### Selecting from films that contain tin by ionisation energy

Which of 15 films that contain tin has an ionisation energy of 6.57 eV, within 0.20 eV? We calculate the ionisation energy one candidate at a time with PBEsol in GPAW 26.7.0. Each candidate's band gap, taken from earlier calculations, is listed in the table.

```
candidate        crystal structure                     film  band gap (eV)
Mg2SiSnO6(100)                   –  10 Å, Sn at the surface           2.35
GeSn2C(11-20)                  R3m                    5.8 Å           0.17
Ge3Sn2C(11-20)                P3m1                    3.9 Å           0.38
Si2Sn(101)                I4_1/amd          4.0 Å, H-capped           1.16
Ge3Sn2O10(001)                   –   7 Å, Sn at the surface           0.17
GeSnO4(100)                   Cmmm                   12.9 Å           0.80
GeSnTeSe(010)                   Cm                   10.4 Å           0.47
SnSeS(110)                    Imma                    8.0 Å           0.68
SnTe(001)                rock salt                    9.4 Å           0.20
SnSe(110)                        –   8 Å, Se at the surface           0.60
GeSn(11-20)                   P3m1          6.5 Å, H-capped           0.89
SnSiO4(110)                 C222_1                   15.3 Å           2.57
SnF2(001)               P2_12_12_1                    8.2 Å           3.58
SnPb2S3(010)                  Immm                    8.8 Å           0.54
MgSn2Br6(10-10)              P-31m                    6.2 Å           2.31
```

The choice is guided by earlier results for films that contain tin: those with a larger band gap mostly have a higher ionisation energy. GeSn(11-20) is tried first, with an ionisation energy of 4.66 eV. To raise the result, the next candidate has a larger band gap: Mg2SiSnO6(100) at 2.35 eV, yielding 6.44 eV. With this result, the crystal matching 6.57 eV is found.